# Finding among elemental crystals a crystal with a target density of states near the Fermi level

We searched among 12 elemental crystals for one with a density of states near the Fermi level of 1.05 states/eV per atom, within 0.04 states/eV per atom, calculating the density of states near the Fermi level of one candidate at a time with PBE+D3(BJ) in CP2K. Before the search, we gathered the mean nearest-neighbour distance of each candidate from earlier calculations:

| candidate | mean nearest-neighbour distance (Å) |
|---|---|
| Cd (hcp) | 2.9626 |
| Cs (fcc) | 5.4817 |
| Ba (bcc) | 4.3137 |
| Sn (I4_1/amd) | 3.0555 |
| Sn (diamond) | 2.8590 |
| Si (I4_1/amd) | 2.4585 |
| Ag (hcp) | 2.8797 |
| Ge (diamond) | 2.4722 |
| Zn (hcp) | 2.6001 |
| Na (bcc) | 3.5625 |
| Ca (fcc) | 3.8824 |
| Cs (hcp) | 5.4727 |

Among elemental crystals, earlier results showed that the density of states near the Fermi level was mostly higher where the mean nearest-neighbour distance was larger. The search followed this trend.

We began with Cs (fcc) and obtained 1.10 states/eV per atom.

The last value exceeded the target, so Cs (hcp), with its smaller mean nearest-neighbour distance of 5.4727 Å, was calculated next, giving 1.07 states/eV per atom.

The calculation for Cs (hcp) gave 1.07 states/eV per atom, which was within the tolerance, so the search ended there.